Calculations with PBE, run in Quantum ESPRESSO, are used to find the biaxial strain in the (0001) plane that gives MoN (P6_3/mmc) a volume per atom of 9.842 Å³ within 0.020 Å³. Only the settings -1.6, -0.8, 0, +0.8 and +1.6 % are available for runs.

The search begins at +0.8 %, with a result of 10.189 Å³. As stretching a crystal usually gives it more volume, and the present result is too high, the setting −0.8 % lies on the appropriate side. Its run gives 9.955 Å³. By a linear estimate from the last two runs, the target lies near −1.57 %. The closest available setting, −1.6 %, gives 9.839 Å³. The target is 9.842 Å³, and this result falls within the tolerance. The search ends after three runs.